I looked for the biaxial strain in the (0001) plane that brings the volume per atom of Ni2TeS (R3m) to 16.461 Å³, within 0.020 Å³, using PBE+D3(BJ) in VASP. Runs are limited to -3.6, -2.4, -1.2 and 0 %, and no other settings are available.

I started at 0 % and got 16.573 Å³. The value so far is too high. Since stretching a crystal usually gives it more volume, the next setting to try is -2.4 %, which gave 16.332 Å³. A straight-line fit to the last two runs points to about -1.1 %. The nearest setting is -1.2 %, with a result of 16.448 Å³. This one is inside the tolerance, which ends the search.

Below is the full list of runs, in the same order as they were carried out.

| strain (%) | volume per atom (Å³) |
|---|---|
| 0 | 16.573 |
| -2.4 | 16.332 |
| -1.2 | 16.448 |